The aim is to find the biaxial strain in the (0001) plane at which SiGe (R3m) attains a volume per atom of 21.7 Å³ (tolerance 0.1 Å³). Calculations with Tersoff in LAMMPS 22 Jul 2025 are used to answer this. Only the settings -0.5, 0, +0.5 and +1 % are accessible to the calculations.

The search begins at −0.5 %, which gives 21.1 Å³. At this stage the result is too low. It is known that stretching a crystal usually gives it more volume. The search therefore moves to +0.5 %, where the value is 21.4 Å³. The change was in the right direction but insufficient. Continuing to +1 % yields 21.6 Å³. This lies within the tolerance, and the search ends here.